The aim was to find the strain along [001] under uniaxial stress at which the maximum zone-centre phonon frequency without LO shift of BaSrTi2O6 (P4/mmm) reached 676.5 cm⁻¹ within 4.0 cm⁻¹. This was determined from PET-OMAD-S calculations in UPET. The grid of settings comprised -1.5, -0.75, 0, +0.75 and +1.5 % only.

The initial setting was 0 %, giving 699.0 cm⁻¹. The value was too high. To establish which way to proceed, a second run was carried out at -0.75 %, with the result 721.0 cm⁻¹. From the last two points, a linear estimate put the target at roughly +0.77 %. The closest setting, +0.75 %, was used next and gave 678.3 cm⁻¹. The value was within the tolerance, and the search was complete after three runs.

In the order of execution, the runs described in this section were as follows.

```
strain (%),"max. phonon at Γ, no LO shift (cm⁻¹)"
0,699.0
-0.75,721.0
0.75,678.3
```